At what biaxial strain in the (0001) plane does the mean nearest-neighbour distance of MgZnO2 (P3m1) come to 1.966 Å (within 0.001 Å)? To find out, we ran PBEsol calculations in VASP. Only a fixed set of settings is available for runs, namely -2, -1, 0, +1 and +2 %.

At 0 %, the first calculation gives 1.973 Å. We know that stretching a crystal usually moves its atoms apart. With the current value too high, that points toward -2 %, which comes out at 1.959 Å. Drawing a straight line through the last two results puts the target near -1.0 %. We run the closest setting, -1 %, and get 1.966 Å. This is close enough to the target of 1.966 Å, which ends the search after three runs.